The task is to find the pressure at which CF4 (C2/c) has a lattice parameter b of 4.073 Å, to within 0.020 Å. Each run uses r2SCAN+D3(BJ) in the unnamed plane-wave code. Runs can only be done at 0, 1, 2, 3 and 4 GPa. Nothing in between is available.

At 0 GPa, the first calculation yields 4.215 Å. We know that pressure usually shortens the lattice parameters. With the value so far too high, the next setting to try is 2 GPa. It gives 3.978 Å.

A straight line through the two latest runs crosses the target at about 1.2 GPa. The run at 1 GPa, nearest to this, gives 4.067 Å. This meets the tolerance, which ends the search after three runs.